For SiGeO4 (P6_3mc), the pressure giving a volume per atom of 17.766 Å³ within 0.200 Å³ is located with PBEsol calculations in GPAW 26.7.0. Computations were restricted to 0, 5, 10 and 20 GPa.

The calculation at 0 GPa comes first and gives 19.327 Å³. The result is too high. It is known that pressure lowers the volume per atom, which points to 10 GPa. The run at 10 GPa gives 18.125 Å³.

The step was in the right direction but too short. Going further, to 20 GPa, gives 17.227 Å³. Neither 10 GPa nor 20 GPa, which are neighbours among the available settings, gives a result within tolerance, although the target 17.766 Å³ lies between their results. Of the two, 10 GPa is closer, with 18.125 Å³. A linear estimate places the target at about 14.0 GPa.